Using VASP with r2SCAN, 15 crystals of space group R3 that contain nitrogen are screened one at a time for a band gap of 5.8 eV, within 0.1 eV.

Known values of the mean nearest-neighbour distance, from earlier calculations, are as follows.

\begin{tabular}{lr}
\hline
candidate & mean nearest-neighbour distance (Å) \\
\hline
AlB5N6 & 1.59 \\
Hg2Ge2N3Cl3 & 2.14 \\
TaNb5N6 & 1.97 \\
Cd2Ge2I3N3 & 2.30 \\
ZrHf3Mo2N6 & 2.24 \\
ScGa5N6 & 1.96 \\
Zr3Si3N8 & 1.80 \\
Si3Ge3N8 & 1.76 \\
Ge4P5N3 & 1.94 \\
AlGa5N6 & 1.92 \\
In5BN6 & 1.91 \\
CsCdN3O6 & 1.53 \\
Si3Sn3N8 & 1.80 \\
GaIn5N6 & 2.07 \\
Ge4P7N & 2.13 \\
\hline
\end{tabular}

Within crystals of space group R3 that contain nitrogen, the mean nearest-neighbour distance and the band gap have tended to move in opposite directions: those with a larger mean nearest-neighbour distance mostly have a smaller band gap. This informs the choice.

1. A first calculation for GaIn5N6 returns 0.3 eV.
2. The value is below target. A smaller mean nearest-neighbour distance should help, so AlB5N6 (mean nearest-neighbour distance 1.59 Å) was run next and gives 5.8 eV.

Target of 5.8 eV met. This crystal is the one the search was after.